**Target maximum zone-centre vibration frequency for SrS (rock salt): a search over share of S replaced by Te**

At which share of S replaced by Te does the maximum zone-centre vibration frequency of SrS (rock salt) come to 125.59 cm⁻¹, within 4.00 cm⁻¹? Calculations with PBEsol, run in VASP 6.6.1, are used to settle this. Calculations are limited to a fixed set of settings, namely 0, 25, 50, 75 and 100 %.

The initial run is made at 50 % and returns 170.63 cm⁻¹. This is too high, and a single run does not show which way the setting should move, so a second run follows at 75 %. It gives 148.14 cm⁻¹. Continuing in the same direction, which proved correct but insufficient, the run at 100 % yields 128.16 cm⁻¹. Since the result falls inside the tolerance, the search is complete after three runs.